The aim here is to find the pressure at which TaO2F (P4_2/mmc) has a volume per atom of 14.91 Å³, within 0.01 Å³, using PBEsol calculations in the unnamed plane-wave code. The workflow supports runs at the following settings only: -1, 0, 0.7, 1.5, 3, 5, 7.5 and 10 GPa.

We start at 3 GPa, which gives 14.76 Å³. Because pressure lowers the volume per atom and the current value is too low, the workflow selects -1 GPa as the next setting. It returns 15.06 Å³. The last two runs, joined by a straight line, point to about 1.00 GPa. Running at the nearest available setting, 0.7 GPa, gives 14.93 Å³. The runs at 0.7 GPa and 3 GPa fall on either side of the target. A run at 1.5 GPa, which lies between them, yields 14.87 Å³. Between 0.7 GPa and 1.5 GPa, which are neighbours among the available settings, the result passes through 14.91 Å³ without either run landing within the tolerance. The closest result is 14.93 Å³, from 0.7 GPa. Interpolating linearly gives an estimate of about 0.97 GPa.